Target: a heat capacity at 300 K of 23.84 J/(K·mol of atoms), within 0.20 J/(K·mol of atoms), among 10 crystals of three elements. Candidates are run one by one with PET-OMAD-S in UPET 0.3.1. Earlier calculations give the following volume per atom for the candidates.

```json
[
  {"candidate": "HfTeS", "structure": "F-43m", "volume per atom (Å³)": 26.61},
  {"candidate": "Cu3AgI4", "structure": "P-43m", "volume per atom (Å³)": 28.13},
  {"candidate": "Ca2NCl", "structure": "R-3m", "volume per atom (Å³)": 18.42},
  {"candidate": "HfTi2N3", "structure": "I4/mmm", "volume per atom (Å³)": 10.11},
  {"candidate": "YRh3B", "structure": "Pm-3m", "volume per atom (Å³)": 14.25},
  {"candidate": "GaIn3N4", "structure": "P-4m2", "volume per atom (Å³)": 14.41},
  {"candidate": "Zn2AgAu", "structure": "Heusler", "volume per atom (Å³)": 15.16},
  {"candidate": "Ga3AlAs4", "structure": "P-4m2", "volume per atom (Å³)": 22.78},
  {"candidate": "KMgP", "structure": "P4/nmm", "volume per atom (Å³)": 24.50},
  {"candidate": "Sr3CaO4", "structure": "Pm-3m", "volume per atom (Å³)": 16.07}
]
```

Guide for crystals of three elements, from earlier results: a larger volume per atom mostly comes with a higher heat capacity at 300 K.

For Ga3AlAs4, the first candidate, the result is 23.14 J/(K·mol of atoms). The result falls short, so the search moves to a larger volume per atom: KMgP (24.50 Å³) yields 23.70 J/(K·mol of atoms). This is the crystal the search was for, and no further candidate is checked.